Which of 11 crystals that contain zinc has a band gap of 0.42 eV, within 0.10 eV? This was determined by calculating the band gap of one candidate at a time in CP2K with PBE. The structures used were not relaxed with the present method but had been relaxed earlier with LDA.

The mean atomic mass is already known for every candidate and is listed below.

| candidate | structure | mean atomic mass (u) |
|---|---|---|
| Li2Zn3Te4 | P-43m | 80 |
| Mg3Zn2Cd3S8 | Pm | 50 |
| ZnGeAs2 | I-42d | 72 |
| NaLiZn3Te4 | P-43m | 82 |
| Mg3Zn5S8 | Pm | 41 |
| Zn3CuO4 | C2/m | 40 |
| CsZnBAs2O8 | P-1 | 37 |
| ZnCo2Au | C2/m | 95 |
| MgZnO2 | Fd-3m | 30 |
| NaMn6ZnN2 | P4/mmm | 45 |
| CaZn2Sb2 | P-3m1 | 83 |

For crystals that contain zinc, earlier results show that a higher mean atomic mass mostly goes with a smaller band gap. This was used to guide the choice. MgZnO2 was calculated first and gives 2.91 eV. As the result is above the target, ZnGeAs2 was chosen next for its higher mean atomic mass (72 u). This gives 0.38 eV. The search therefore stops here, since this is the crystal that was sought.